Calculations with PBEsol+D3(BJ) in GPAW are used to search 12 crystals that contain oxygen for one whose band gap comes to 3.53 eV, allowing a deviation of 0.20 eV, with one candidate calculated at a time. Before these calculations were carried out, the crystal structures had been relaxed with a different method, PBE. Already known for each candidate is the mean atomic mass, which the following table lists.

```
candidate       structure  mean atomic mass (u)
La2CuSnO6             R-3                  55.6
Ge2SnO6              C222                  40.0
InSbS2O2             Cmmm                  55.4
Ba3CaMg2B3O9F3         R3                  35.0
AlGa3O6                R3                  33.2
CuAgO                Cmme                  62.5
GaIn3O6               R32                  51.0
MgO              P4_2/mnm                  20.2
GeSnO4             Pmn2_1                  42.6
AlGaO3                 R3                  28.9
BaCO3                Pnma                  39.5
Zn3CdO4             P-43m                  46.6
```

Earlier results for crystals that contain oxygen show that those with a higher mean atomic mass mostly have a smaller band gap, and this trend guides the choice of candidates. The first candidate is InSbS2O2, and its band gap is calculated to be 0.00 eV. With the value too low, the next choice is AlGaO3, which has a lower mean atomic mass of 28.9 u and gives 3.64 eV. This is accordingly the crystal that the search set out to find.